Si3Ge2 (C2/m): the strain along [010] under uniaxial stress is sought at which the mean nearest-neighbour distance equals 2.3826 Å within 0.0005 Å. Runs use PBE in the unnamed plane-wave code. The available settings are limited to -3, -2, -1 and 0 %.

At 0 % the result is 2.3895 Å. Stretching a crystal usually moves its atoms apart. With the value too high, the next run uses −2 % and gives 2.3827 Å. This is within tolerance. The search ends.